The lattice parameter a of Hf2TiN2O (I4/mmm) depends on the pressure. Which pressure gives 3.120 Å, within 0.003 Å? PBEsol calculations in VASP are used to find out. Runs are available only at 0, 4, 8, 12 and 16 GPa.

At 12 GPa, the first run gives 3.094 Å.
So far the value is too low. The search moves to 8 GPa because pressure usually shortens the lattice parameters. Result: 3.107 Å.
A linear estimate from the last two runs puts the target at about 4.0 GPa. The next run is at 4 GPa, the nearest setting. Result: 3.121 Å.
This meets the target of 3.120 Å. No further runs.